For NbVC2 (P-6m2), the biaxial strain in the (0001) plane giving a Fermi velocity of 3.35 ×10⁵ m/s within 0.03 ×10⁵ m/s is located with revPBE calculations in GPAW. Runs exist for -3, -2, -1 and 0 % and for no other setting.

A first run at 0 % gives 3.92 ×10⁵ m/s. The first run, at the limit of the available settings, gave too high a value. Only the settings on one side are left, and -1 % is tried next: 3.64 ×10⁵ m/s. A straight line through the last two runs reaches the target at about -2.0 %. The nearest available setting, -2 %, gives 3.44 ×10⁵ m/s. The step was in the right direction but too short. Going further, to -3 %, gives 3.37 ×10⁵ m/s. This lies within tolerance, so the search stops after four runs.